Which of the 15 films with (11-20) faces that contain phosphorus reaches a surface energy of 0.832 J/m², within 0.020 J/m²? To answer this, PET-OMat-S+D3(BJ) calculations in UPET 0.3.1 are run for one candidate at a time. Each candidate's mean nearest-neighbour distance, known from earlier calculations, appears in the following table.

```
candidate	crystal structure	film	mean nearest-neighbour distance (Å)
AlGa4As3P2(11-20)	R3m	3.9 Å	2.3596
Al2GaAsP2(11-20)	P3m1	3.9 Å	2.3285
Al5As2P3(11-20)	R3m	3.9 Å	2.3379
AlInAsP(11-20)	R3m	8.1 Å	2.4297
In3SbP2(11-20)	P3m1	8.7 Å	2.5950
In5SbP4(11-20)	R3m	8.5 Å	2.5742
Al2Ga3P5(11-20)	R3m	7.8 Å	2.3373
In2SbP(11-20)	P3m1	6.7 Å	2.6246
Al3In2AsP4(11-20)	R3m	8.0 Å	2.3871
Hf2P2S(11-20)	P-3m1	7.5 Å	2.4250
Al2PN(11-20)	R3m	6.9 Å	1.9715
In3As2P(11-20)	P3m1	8.6 Å	2.5920
Al2Ga2InP5(11-20)	R3m	3.9 Å	2.3293
CdSnSbP(11-20)	R3m	4.4 Å	2.5577
AlTlAsP(11-20)	P3m1	6.2 Å	2.4498
```

Among films with (11-20) faces that contain phosphorus, a larger mean nearest-neighbour distance has mostly gone with a lower surface energy in earlier results. The choice of candidates follows this trend.

Starting with In3As2P(11-20), the calculation gives 0.680 J/m². Too low. Next comes AlTlAsP(11-20), whose mean nearest-neighbour distance is smaller, at 2.4498 Å, and its result is 0.617 J/m². The result for AlTlAsP(11-20) moved away from the target, against the rule of thumb, so the mean nearest-neighbour distance is not all that counts. The search continues. Since the result is below the target, the next candidate has a smaller mean nearest-neighbour distance. The choice is Al2Ga2InP5(11-20) (2.3293 Å), which gives 0.830 J/m². After three runs, Al2Ga2InP5(11-20) reaches 0.830 J/m² and so meets the target of 0.832 J/m².